# Which strain along [110] under uniaxial stress gives In6SbAs2P3 (P-4m2) the wanted volume per atom

At which strain along [110] under uniaxial stress does In6SbAs2P3 (P-4m2) have a volume per atom of 27.97 Å³, within 0.01 Å³? The calculations below, done with GFN1-xTB in tblite 0.8.0, answer this. The available settings for runs are -3.6, -2.4, -1.2 and 0 %, and no others.

Starting at −1.2 % gives 28.11 Å³. The value so far is too high. Since stretching a crystal usually gives it more volume, the next run was −3.6 %, which gave 27.97 Å³. At −3.6 % the result, 27.97 Å³, meets the target of 27.97 Å³. That took two runs.